It is to be determined at which biaxial strain in the (001) plane the strain normal to the plane of BeO (P4_2/mnm) is 0.263 %, with a tolerance of 0.050 %. PBEsol calculations in VASP are used for this. The runs are limited to -1, -0.5, +0.5 and +1 %, and no other settings can be calculated.

A first run was made at +0.5 %, giving -0.245 %. The result so far is too low. Given that a crystal that is stretched in a plane usually gets thinner across it, the appropriate next setting is -1 %, and the value obtained with it is 0.530 %.

The linear estimate based on the last two runs is about -0.48 %. Since -0.5 % is the nearest available setting, it was chosen, giving 0.258 %. As the target is reached within the tolerance, the search is stopped. Three runs were made in all.